Using strain along [11-20] under uniaxial stress to steer MgSnO3 (R32) toward a chosen band gap

Target: a band gap of 2.242 eV for MgSnO3 (R32), with a tolerance of 0.009 eV. The setting to vary is the strain along [11-20] under uniaxial stress, and the calculations use PBEsol in GPAW 26.7.0. Only the settings -2.4, -1.2, 0, +1.2 and +2.4 % are available, so the search is limited to these values.

At 0 %, the first result is 2.298 eV. Since the value is too high and one run cannot tell the direction, we also run at -1.2 %. The result is 2.324 eV. A straight line through the last two runs reaches the target at about +2.6 %. The nearest available setting is +2.4 %, which gives 2.171 eV. From the last two runs, a linear estimate points to +0.7 %. Rounding to the nearest available setting, we run at +1.2 % and obtain 2.236 eV. This meets the target of 2.242 eV within the tolerance. The search is complete.